# Mean nearest-neighbour distance of AuCl (single layer) as a function of biaxial strain in its plane

For AuCl (single layer), the aim is a mean nearest-neighbour distance of 2.3607 Å within 0.0005 Å, reached by varying the biaxial strain in its plane. The runs use PBE in CP2K. Calculations are available only at the settings -1, -0.5, 0, +0.5 and +1 %.

Starting at 0 %, the calculation returns 2.3628 Å. The result lies above the target. Since one run alone does not indicate the direction, a second run follows at −1 %, giving 2.3675 Å.

A linear estimate from the last two results places the target near +0.45 %. The closest setting available, +0.5 %, yields 2.3605 Å. The result therefore matches the target of 2.3607 Å within the tolerance, and no further runs are needed.